# The strain along [010] under uniaxial stress required for a target minimum direct gap in SiGeO4 (Cmmm)

We sought the strain along [010] under uniaxial stress at which the minimum direct gap of SiGeO4 (Cmmm) reaches 3.324 eV within 0.010 eV, using r2SCAN calculations in GPAW. Prior to these calculations, the geometries were relaxed with PBE. Calculations are available only at the following settings: 0, +1, +2 and +3 %.

We began at 0 %, which yields 3.421 eV.

A value above the target at the limiting setting restricted the search to the settings on the opposite side. Accordingly, +1 % was chosen for the second run, and it gave 3.330 eV.

This lies within the tolerance of the target value, and the search therefore stops here.